Tuning the in-plane stress of NaTi2BiO6 (R3) by biaxial strain in the (0001) plane

The aim is to find the biaxial strain in the (0001) plane at which the in-plane stress of NaTi2BiO6 (R3) reaches 4.4 GPa, within 0.8 GPa. This is determined by calculations with r2SCAN in VASP. No settings other than -2.4, -1.2, +1.2 and +2.4 % are accessible to calculation.

A first calculation at −1.2 % gives a value of −4.2 GPa. At this stage the result was too low. It is known that more stretching needs more tensile stress. Accordingly, the search moved to +1.2 %, where the calculated value was 3.9 GPa. This satisfies the tolerance. In total the search comprised two runs.